The uniaxial strain along z required for CdSe (zinc blende) to have a volume per atom of 27.2 Å³, within a tolerance of 0.1 Å³, is found through a series of PBEsol calculations in the unnamed plane-wave code. Runs can be carried out at -3, -2, -1.5, -1, 0, +0.5, +1, +1.5, +2.5 and +3 %, and at no other setting.

A first calculation at 0 % yields 28.1 Å³. The value obtained so far is too high. Since stretching a crystal usually gives it more volume, the next run uses -2 %, which gives 27.6 Å³. By a linear estimate through the last two points, the target lies at about -3.60 %. The next run therefore uses -3 % and gives 27.3 Å³. The target of 27.2 Å³ is thereby met within the tolerance, and the search ends after three runs.

The runs are summarized below in the sequence in which they were made.

```
strain (%),volume per atom (Å³)
0,28.1
-2,27.6
-3,27.3
```